## The degree of spin polarisation near the Fermi level of crystals of four elements and a search for a chosen value

In this part I wanted to find out which of 8 crystals of four elements has a degree of spin polarisation near the Fermi level of 98.24 %, within 3.00 %. I calculated the degree of spin polarisation near the Fermi level for one candidate at a time with WC in SIESTA 5.4.2. For the geometry of each crystal I used structures relaxed earlier with LDA. The table below lists the mean atomic mass of each candidate, which was already known.

| candidate | mean atomic mass (u) |
|---|---|
| BaSrRu2O6 (Imm2) | 52.31 |
| AuRuC2O6 (R-3) | 41.81 |
| MnCoNi3Pt3 (P-4m2) | 109.40 |
| VAuC2O6 (R-3) | 36.79 |
| La2MnRuO6 (Fm-3m) | 52.98 |
| La2TiVO6 (Fm-3m) | 47.26 |
| La2TiMnO6 (Fm-3m) | 47.66 |
| La2CoAuSb4 (P-4m2) | 127.60 |

I chose the next candidate based on earlier results for crystals of four elements, where a higher mean atomic mass usually comes with a lower degree of spin polarisation near the Fermi level. My first calculation was for MnCoNi3Pt3, with a result of 51.96 %. Because the result was too low, I looked for a lower mean atomic mass and chose La2MnRuO6 at 52.98 u. I got 21.17 %. For La2MnRuO6, the value went in the wrong direction, which shows that the mean atomic mass alone does not decide the result. I kept on with the search. Since the result was below the target, I moved to a lower mean atomic mass and tried VAuC2O6 (36.79 u), which gave 100.00 %. This crystal matches the target of 98.24 % within the tolerance, which ended my search.